**Selection of crystals that contain magnesium by mean nearest-neighbour distance**

Among 8 crystals that contain magnesium, a crystal with a mean nearest-neighbour distance of 2.70 Å within 0.03 Å is sought. The mean nearest-neighbour distance is obtained for one candidate after another from WC calculations in SIESTA. The mean atomic masses of the candidates are known beforehand and are tabulated below.

| candidate | structure | mean atomic mass (u) |
|---|---|---|
| Mg3ZnSeS3 | Pmm2 | 39.2 |
| Mg2ZnCuO4 | R3m | 30.2 |
| NaMgAs | P4/nmm | 40.7 |
| Mg3ZnO4 | Cmmm | 25.3 |
| KMg2ScF8 | Cm | 23.7 |
| MgGa2Te2Se2 | C2 | 82.4 |
| Mg3SeS2 | Cmcm | 36.0 |
| MgTe | P6_3mc | 76.0 |

For crystals that contain magnesium, earlier results indicate that the mean nearest-neighbour distance is mostly larger where the mean atomic mass is higher. This trend is used to select the next candidate.

A first calculation, for MgTe, gives 2.81 Å.

The result lies above the target, so Mg3ZnSeS3 is taken next because of its lower mean atomic mass of 39.2 u. It gives 2.42 Å.

The result lies below the target, so NaMgAs is taken next because of its higher mean atomic mass of 40.7 u. It gives 2.79 Å.

Outcome: the target of 2.70 Å was not reached. Taken together with the guiding rule, the results so far place the wanted mean atomic mass between 39.2 u and 40.7 u. No candidate not yet tried has a value in that interval, and the search has accordingly been stopped. The closest value obtained was 2.79 Å, for NaMgAs.